The aim here is to find the biaxial strain in the (001) plane at which the volume per atom of Zn2SeS (P-4m2) reaches 22.395 Å³ within 0.030 Å³, using PET-OMat-S calculations in UPET 0.3.1. Runs are available at 0, +1, +2 and +3 % and at no other settings, which means the setting in question can only be one of these.

The initial run is made at 0 % and gives 21.870 Å³. It is known that stretching a crystal usually gives it more volume. With the current value too low, this pointed the search toward +1 %, and the run there gave 22.063 Å³. A straight line through the last two runs reaches the target at about +2.7 %, so the nearest available setting, +3 %, is taken next and gives 22.402 Å³. The run at +3 %, with 22.402 Å³, meets the target of 22.395 Å³, and the search ends after three runs.